Target: a minimum direct gap of 3.914 eV for ZrO2 (I4_1/amd), within 0.020 eV. The setting varied is biaxial strain in the (001) plane, and the minimum direct gap is calculated with PBE using CP2K 2026.2. Only the following settings can be checked: -1.5, 0, +1.5 and +3 %.

At 0 %, the starting point, the result is 4.062 eV. That is too high, and one run does not show which way to go. A second run at +1.5 % gives 3.912 eV. That is within tolerance of the target, so the search stops here. For reference, interpolation gives about +1.48 % as the setting for exactly 3.914 eV.